### K2MnS2 (Ibam): adjusting strain along [100] under uniaxial stress to reach a given volume per atom

We looked for the strain along [100] under uniaxial stress that brings the volume per atom of K2MnS2 (Ibam) to 26.34 Å³ (tolerance 0.01 Å³), calculating with PBEsol in GPAW 26.7.0. The settings open to us are limited to -1.6, -0.8, 0, +0.8 and +1.6 %.

We started at 0 %, which gives 26.22 Å³. Stretching a crystal usually gives it more volume, as is well established. With the value too low, the search moves to +1.6 % and obtains 26.35 Å³. That is within the tolerance of the target, so the search stops here. Interpolated between the runs, +1.477 % would give 26.34 Å³ exactly.